This problem asks for the pressure that brings the lattice parameter a of Hf2TiVN4 (P4mm) to 3.068 Å, within 0.001 Å. Each run is a PBEsol calculation in VASP. Runs are possible at 0, 2, 4 and 8 GPa, and at no intermediate or other setting.

The search begins at 0 GPa, where the result is 3.081 Å. With the value too high, the choice of the next setting follows from physics: pressure usually shortens the lattice parameters. The run at 4 GPa gives 3.068 Å. This result is acceptable within the tolerance, which ends the search.